Crystals of three elements with a given density

The density of 10 crystals of three elements is calculated one by one with PBE in GPAW until one comes to 9.2 g/cm³ within 0.2 g/cm³.

Each candidate with its known mean atomic mass:

```
candidate  structure  mean atomic mass (u)
Si6GePb         P3m1                    56
YIrC2           Amm2                    76
NiPdGe2       Pmn2_1                    78
MnCrSe2        P-3m1                    66
V6GaSi          Pm-3                    50
Zr3HfSe8       P-42m                    90
InCuAg2         P3m1                    99
BaSrH4        P4/mmm                    38
ZnBi2S4        I-42d                    87
CaTiO3           R3m                    27
```

In earlier results for crystals of three elements, those whose mean atomic mass is higher mostly have a higher density. The selection follows this rule, restricted to crystals of three elements. The search begins with V6GaSi, whose density comes out at 6.2 g/cm³. Below target, so a higher mean atomic mass is needed. ZnBi2S4, at 87 u, gives 5.5 g/cm³. With ZnBi2S4, the result moved the wrong way despite its mean atomic mass. Other factors play a part, and the search goes on. The next candidate, InCuAg2, has a higher mean atomic mass of 99 u and gives 9.1 g/cm³. This crystal is the one sought, and the search ends after three runs.